At which strain along the line at right angles to a shortest lattice vector under uniaxial stress does the mean nearest-neighbour distance of TaWSeS3 (single layer) come to 2.432 Å, within 0.001 Å? Calculations with PET-OMAD-S, carried out in UPET, are used to answer this. Only the settings -2, -1, 0, +1 and +2 % are available for the runs.

The first run, at −1 %, gives 2.436 Å. With the value too high, the choice of the next setting follows from physics: stretching a crystal usually moves its atoms apart. The run at −2 % gives 2.432 Å. The target is thus met within the tolerance, and the search concludes after two runs.